Finding the biaxial strain in the (001) plane that gives SnO2 (rutile) the wanted elastic constant C44

The question for this entry: at which biaxial strain in the (001) plane does the elastic constant C44 of SnO2 (rutile) reach 101.7 GPa, within 0.6 GPa? We answer it with PBEsol calculations in Quantum ESPRESSO 7.5. Calculations can be done at -3, -2, -1 and 0 %, and at no other setting.

Starting point: 0 %, which gives 89.7 GPa. The first run sat at one end of the available range and came out too low, so only settings on one side remain. The next run uses -1 % and gives 93.7 GPa. A straight line through the last two runs reaches the target at about -3.0 %. The nearest setting we can use is -3 %, and it gives 101.9 GPa. That is close enough to 101.7 GPa to count, so the search ends after three runs.